This search looked for the pressure that gave Si3P4 (P6_3/m) a lattice parameter c of 3.6704 Å, within 0.0010 Å. The lattice parameter c was calculated with PBE, using VASP. Runs were possible only at the settings 0, 0.5, 1, 1.5 and 2 GPa, so the calculations were limited to these values.

The search began at 1 GPa, with a result of 3.6631 Å.

At this point the value was too low. From physics, pressure usually shortens the lattice parameters. Following this, 0 GPa was run next and gave 3.6768 Å.

From a straight line through the two most recent runs, the target lay at about 0.47 GPa. The next run was made at 0.5 GPa, the nearest available setting, and gave 3.6699 Å.

This was within the tolerance of the target, so the search ended.

Every calculation mentioned so far is shown in the table below, listed in the order in which it was run.

```
pressure (GPa)   c (Å)
1               3.6631
0               3.6768
0.5             3.6699
```